The task is to find the biaxial strain in the (100) plane at which Hf2TiVO8 (Cm) has an in-plane stress of 1.917 GPa, within 0.400 GPa. Calculations with SevenNet-0, run in SevenNet, provide the answer. The available runs cover -2, -1, +1 and +2 % and nothing in between.

We start at -1 % and obtain -2.191 GPa.
It is known that more stretching needs more tensile stress. With the current value too low, the search moves to +2 % and obtains 4.240 GPa.
The last two results, joined by a straight line, suggest about +0.9 %. At +1 %, the nearest setting on offer, the value is 2.147 GPa.
This lies close enough to the target to end the search.